This section searches for the thickness of a film with (110) faces that gives CdS (rock salt) a surface energy of 0.932 J/m², within 0.002 J/m², using LDA in SIESTA 5.4.2. The available settings are 5.7, 9.5, 13.4 and 17.2 Å. Calculations at any other setting cannot be requested.

The first run, at 9.5 Å, gives 0.958 J/m². The result lies above the target. A second run at 5.7 Å is needed to find the direction, and it gives 1.048 J/m². The result moved away from the target. A run on the other side, at 13.4 Å, gives 0.937 J/m². Still short of the target after a step in the right direction, we go on to 17.2 Å. The result is 0.933 J/m². This meets the target within the tolerance, and the search is complete after four runs.

For reference, all of the runs are collected here in the order they were carried out.

| thickness (Å) | surface energy (J/m²) |
|---|---|
| 9.5 | 0.958 |
| 5.7 | 1.048 |
| 13.4 | 0.937 |
| 17.2 | 0.933 |